# Search among crystals that contain strontium for a given band gap

The task is to find which of 12 crystals that contain strontium has a band gap of 3.000 eV, within 0.100 eV. Single-candidate runs with PBEsol in FLEUR are used. All structures had been relaxed with r2SCAN before these calculations. The following table gives the mean atomic mass, known beforehand, for every candidate.

| candidate | structure | mean atomic mass (u) |
|---|---|---|
| SrCu2S2 | I4/mmm | 55.77 |
| SrO | NiAs type | 51.81 |
| Sr2FeBiO6 | Fm-3m | 53.61 |
| SrZrO3 | P4/mbm | 45.37 |
| Sr2Ca2As2O | I4/mmm | 60.18 |
| Sr2ZrSnO6 | P4/mbm | 48.12 |
| SrPd2Ge2 | I4/mmm | 89.14 |
| Sr4P2O | I4/mmm | 61.20 |
| SrFe2As2 | I4/mmm | 69.83 |
| BaSrNb2O6 | P4/mmm | 50.68 |
| SrGa2Ir3 | P6/mmm | 133.95 |
| BaSr3O4 | Pm-3m | 58.02 |

Earlier results for crystals that contain strontium show that those with a higher mean atomic mass mostly have a smaller band gap. This guides the choice of candidates. Run 1: SrGa2Ir3, band gap 0.000 eV. Below target, so the next choice is SrFe2As2, with a lower mean atomic mass of 69.83 u. It yields 0.000 eV. The value is below the target. The next candidate, SrZrO3, has a lower mean atomic mass (45.37 u) and gives 3.221 eV. From the last two results, a linear estimate places the target at a mean atomic mass of about 47.05 u. The candidate nearest to this is Sr2ZrSnO6, with a mean atomic mass of 48.12 u. It gives 2.909 eV. This is within the tolerance of the target, so this crystal is the one sought.